# A search among crystals of two elements for a target density

Which of 9 crystals of two elements has a density of 11.91 g/cm³, within a tolerance of 0.50 g/cm³? To answer this, the density of individual candidates is calculated in turn with PET-OMAD-S in UPET.

The table below gives the mean atomic mass of the candidates, known before the search begins.

| candidate | mean atomic mass (u) |
|---|---|
| CuO (P4_2/mmc) | 39.8 |
| HfOs (CsCl type) | 184.4 |
| LiCl (zinc blende) | 21.2 |
| Si11Sn (Cm) | 35.6 |
| CuRu3 (P-6m2) | 91.7 |
| AgRu (CsCl type) | 104.5 |
| InSb (wurtzite) | 118.3 |
| ZrOs2 (P6_3/mmc) | 157.2 |
| InSi (zinc blende) | 71.5 |

Earlier results for crystals of two elements show that those with a higher mean atomic mass mostly also have a higher density. This tendency guides the choice of candidates here.

1. As the first candidate, CuO is calculated, yielding a density of 6.19 g/cm³.
2. The result is below the target, which points to a crystal with a higher mean atomic mass. For CuRu3, with a mean atomic mass of 91.7 u, the value obtained is 11.68 g/cm³.

With this result, the crystal sought has been found, the target of 11.91 g/cm³ having been met after two runs.